Search over thickness of a film with (100) faces for a set mean nearest-neighbour distance of RuB2 (Pmmn)

At what thickness of a film with (100) faces does the mean nearest-neighbour distance of RuB2 (Pmmn) reach 1.899 Å, within 0.003 Å? To be settled by r2SCAN calculations in the unnamed code. Possible settings for the runs: 5.7, 10, 14.3 and 18.5 Å only.

Starting at 5.7 Å gives 1.850 Å. A value below the target at the end of the range leaves only one direction open. The run with 14.3 Å comes next and gives 1.906 Å.

Between 5.7 Å and 14.3 Å the target must be crossed, so 10 Å next. Result: 1.898 Å. This is close enough to 1.899 Å, so the search ends here, after three runs.